We search 9 crystals of space group P-6m2 that contain sulfur for one whose density equals 5.67 g/cm³ within 0.10 g/cm³. Each candidate in turn gets a calculation with PBE in VASP. The known mean atomic mass of all candidates appears in the following table.

```
candidate  mean atomic mass (u)
GdOsS3                     88.7
Ti2TeS                     63.8
Bi3S                      164.8
Be2CdS2                    38.9
V3MoS8                     42.1
Ga2S                       57.2
Zn2BeTeS2                  55.2
PtSeS4                     67.0
Bi2S3                     102.8
```

Earlier results for crystals of space group P-6m2 that contain sulfur show that those with a higher mean atomic mass mostly have a higher density, and this guides the choice of the next candidate.

For Be2CdS2, the first candidate, the calculated density is 3.63 g/cm³. The value falls short, so the search moves to a higher mean atomic mass. GdOsS3, at 88.7 u, returns 5.67 g/cm³. This value meets the target of 5.67 g/cm³, so the search has found its crystal.